Here, 13 crystals that contain germanium are candidates. One of them should have a mean nearest-neighbour distance of 2.81 Å, within 0.03 Å. The candidates are calculated one by one with PET-MAD-S 1.6, using UPET.

The table below gives the known mean atomic mass of every candidate.

```
candidate          mean atomic mass (u)
GeSn2Pb3 (P3m1)                     155
TiMoGe2 (P4mm)                       72
Si3Ge3N8 (R-3m)                      30
Hf3Ge4Sn (P3m1)                     118
TaWSi2Ge2 (C2/m)                     94
Ag2GePbSe4 (I-4)                    101
Ba2PtGe3 (P6/mmm)                   115
GeSnC2 (P3m1)                        54
TiSiGe (Fdd2)                        50
Si2GeC (Cm)                          35
GeAs (I4mm)                          74
Li2MoGeSe6 (R-3)                     66
GeSn (Pmma)                          96
```

Among crystals that contain germanium, a higher mean atomic mass has mostly been found together with a larger mean nearest-neighbour distance. The choice of candidates is guided by this.

The search begins with GeAs. It gives 2.49 Å. Too low a value is found. Next comes Ba2PtGe3, whose mean atomic mass is higher, at 115 u. The result is 2.75 Å. From a straight line through the last two results, about 124 u is expected for the mean atomic mass. Hf3Ge4Sn is nearest among those left, with 118 u. It gives 2.62 Å. For Hf3Ge4Sn, the value moved the wrong way. The mean atomic mass is therefore not the only factor. The search goes on. Because the value is below the target, we look for a higher mean atomic mass and take GeSn2Pb3 (155 u). Its result is 2.81 Å. The target of 2.81 Å is met by this crystal. The search stops here.